The question addressed is which of 12 crystals of space group P6_3/mmc has a volume per atom of 12.8 Å³, within 0.4 Å³. The volume per atom is calculated one candidate at a time with PET-OMAD-S+D3(BJ) in UPET. The following table gives the mean atomic mass, already known, for each candidate.

\begin{tabular}{lr}
\hline
candidate & mean atomic mass (u) \\
\hline
MoSe2 & 84.63 \\
MoO2 & 42.65 \\
GaCuO2 & 41.32 \\
Ge & 72.63 \\
AlCuO2 & 30.63 \\
InCuO2 & 52.59 \\
SiC & 20.05 \\
K2CO3 & 23.03 \\
C & 12.01 \\
AlN & 20.49 \\
GeC & 42.32 \\
Ba3ReH7 & 55.02 \\
\hline
\end{tabular}

In choosing candidates, use is made of earlier results for crystals of space group P6_3/mmc, in which a larger volume per atom was mostly found where the mean atomic mass was higher.

1. A first calculation was made for MoSe2, giving 18.7 Å³.
2. Since the result was too high, Ba3ReH7 was chosen next for its lower mean atomic mass of 55.02 u. A value of 16.9 Å³ was obtained.
3. The last result lies above the target, which points to a crystal with a lower mean atomic mass. AlCuO2, at 30.63 u, produces 9.7 Å³.
4. The linear estimate based on the last two results is a mean atomic mass of about 41.13 u. Since GaCuO2, with 41.32 u, comes nearest among the remaining candidates, it was chosen, and 10.7 Å³ was found.
5. The value is too low. The search moves to a higher mean atomic mass. For InCuO2, with 52.59 u, the result is 13.4 Å³.
6. From a straight line through the last two points, the target is expected at a mean atomic mass of about 50.09 u. The run was made for MoO2, whose mean atomic mass of 42.65 u is closest, giving 11.1 Å³.

The search has been concluded without a match. On the basis of the results obtained so far and the rule used to guide the search, the wanted crystal is expected to have a mean atomic mass between 42.65 u and 52.59 u, but none of the untried candidates falls in that range. The closest result, 13.4 Å³, was obtained for InCuO2.